Among 9 crystals of space group P3m1 that contain palladium, one with a mean nearest-neighbour distance of 2.46 Å, within 0.01 Å, was sought. Each candidate was calculated in turn with PBE in VASP 6.6.1. Known values of the mean atomic mass for the candidates were as follows:

```
candidate	mean atomic mass (u)
PdPtPI	114.8
InCuPd	94.9
NiPdRuSi6	48.3
MnCoPd	73.4
CoNiPd	74.7
Co3Ni2Pd5	82.6
Co3PdPt2	112.2
Co10NiPd	62.9
Pd2Pt2Te2SeS	121.2
```

Previous results for crystals of space group P3m1 that contain palladium indicated that the mean nearest-neighbour distance mostly rose with the mean atomic mass, those with a higher mean atomic mass having a larger mean nearest-neighbour distance. The search followed this. The calculation for PdPtPI, taken first, gave 2.61 Å. Too high, so the search moved to a lower mean atomic mass, choosing CoNiPd at 74.7 u. It gave 2.51 Å. By a straight line through the last two points, the target lay at a mean atomic mass of about 54.7 u. Among the remaining candidates NiPdRuSi6 was nearest (48.3 u) and gave 2.40 Å. From the last two results, a linear estimate placed the target near a mean atomic mass of 62.7 u. The candidate closest to this, Co10NiPd with 62.9 u, gave 2.46 Å. This was the crystal that was sought, and the search stopped after four runs.